For PdSeS (Pca2_1), we seek the share of S replaced by Te that brings the density to 6.311 g/cm³, allowing a deviation of 0.070 g/cm³. The values come from UPET 0.3.1 calculations with PET-OMAD-S. Calculations are available at 0, 50, 75 and 100 % and at no other settings.

The first run, at 50 %, gives 6.434 g/cm³. Too high as it stands, the result leaves open which direction to take, so a second calculation follows at 100 %. It yields 8.068 g/cm³. Going in the opposite direction, to 0 %, gives 6.088 g/cm³, since the previous step had led the wrong way. Although the results for the neighbouring settings 0 % and 50 % enclose the target of 6.311 g/cm³, both remain outside the tolerance. The best of them is 50 %, which gives 6.434 g/cm³. By linear interpolation the target would be reached at about 32 %.